This section searches 11 crystals that contain tin for a Debye temperature of 219.5 K, within 20.0 K. Each candidate is calculated in turn with PBEsol in VASP.

The table shows the volume per atom for each candidate. These values were obtained in earlier calculations.

```
candidate         structure  volume per atom (Å³)
LiMgSn         half-Heusler                21.327
HfSiSn2O8              Cmmm                11.071
ZnCdSnO4               Pmma                12.886
Si5Sn3                P-4m2                25.034
GeSnO3     cubic perovskite                12.891
Si3SnO8                Pmmm                 8.982
Mg8Ge3Sn              Pm-3m                22.433
LuHgSn         half-Heusler                25.976
Ag3Sn            Cu3Au type                18.160
SrSnP                P4/nmm                27.711
ZrNi2Sn             Heusler                15.106
```

Within crystals that contain tin, the Debye temperature is mostly lower where the volume per atom is larger. This rule from earlier results directs the search.

Candidate 1 is ZrNi2Sn, with a Debye temperature of 328.7 K. This is above the target. The next crystal is Ag3Sn, whose volume per atom of 18.160 Å³ is larger. It gives 207.2 K. The result matches the target of 219.5 K within the tolerance. The search ends with this crystal.